At what biaxial strain in the (11-20) plane does the minimum direct gap of Y2O3 (P-3m1) reach 4.295 eV, to within 0.020 eV? In this example we answer that question with PBEsol calculations in VASP 6.6.1. You cannot pick any setting you like, though. A run can be carried out at 0, +1, +2 and +3 % only.

A first run at 0 % returns 4.533 eV. Our first run sat at one end of the range of settings, and the value it gave was too high. The only way forward is towards the other end, so we try +1 % next and obtain 4.433 eV. A straight line through the last two runs reaches the target at about +2.4 %. The nearest setting available is +2 %, which gives 4.300 eV. That falls within the tolerance, and the search is complete.